Which of 13 crystals that contain gallium has a minimum direct gap of 0.78 eV, within 0.10 eV? Candidates are calculated one at a time with PBEsol in ABINIT 10.8.3. The formation energy of every candidate is known from earlier calculations and is listed below.

```
candidate   structure  formation energy (eV/atom)
Sc2GaIn2N5       Imm2                      -0.749
Al2Ga3InP6      P-4m2                      -0.414
Al2GaBN4         P3m1                      -0.998
AlGaIn2O6       P-6m2                      -2.057
ScGaIn4N6          P3                      -0.393
GaInBP3          P3m1                      -0.023
GaInN2             Pm                       0.037
GaAl3N4            Cm                      -1.291
Zn2GaIn3O8       R-3m                      -1.607
Ga3As2P        P6_3mc                      -0.329
GaInO3             Cm                      -1.682
ScGaN2           R-3m                      -1.123
Al2Ga2AsP3         Pm                      -0.447
```

For crystals that contain gallium, the minimum direct gap is mostly smaller where the formation energy is higher, according to earlier results. The next candidate is chosen on this basis.

First, Al2GaBN4 is calculated. Its minimum direct gap is 3.43 eV. Next, with a higher formation energy: GaInN2 (0.037 eV/atom), giving 0.72 eV. This is the crystal being looked for. The search ends after two runs.